# Matching a required band gap within crystals that contain hydrogen

Among 10 crystals that contain hydrogen, one with a band gap of 2.47 eV, within 0.20 eV, is sought. Calculations use LDA in the unnamed code, one candidate per run. Known mean atomic mass for all candidates:

```
candidate,mean atomic mass (u)
ZrH2 (I4/mmm),31.1
BH3 (P2_1/c),3.5
TlH (CsCl type),102.7
HfH2 (I4/mmm),60.2
HCl (I4/mmm),18.2
Ca3SnH2 (Cmcm),40.2
RbOH (Cmc2_1),34.2
TiH2 (I4/mmm),16.6
NaOH (Pbcm),13.3
LiBH4 (P6_3mc),3.6
```

Guide for crystals that contain hydrogen: a higher mean atomic mass mostly means a smaller band gap, according to earlier results.

Candidate 1: ZrH2. Result: 0.00 eV. To raise the value, a crystal with a lower mean atomic mass is taken: LiBH4, at 3.6 u. Its result is 6.38 eV. Joining the last two results by a straight line gives a mean atomic mass of roughly 20.5 u for the target. The closest candidate left is HCl, with 18.2 u. It gives 2.60 eV. This crystal is the one sought. The search is complete.